We look for the pressure at which the minimum direct gap of Li4MgZnSiGeO8 (Pm) reaches 3.80 eV, within 0.02 eV, using PBEsol in VASP. Any run has to use one of 0, 1.5, 3, 4.5 and 6 GPa.

At 3 GPa, the first result is 3.96 eV. That is too high, and one run does not show which way to go, so a second run follows at 4.5 GPa. It gives 4.04 eV. Linearly, the last two runs point to about 0.0 GPa. Running at 0 GPa, the nearest available, yields 3.80 eV. That is close enough to the target of 3.80 eV, and the search stops here.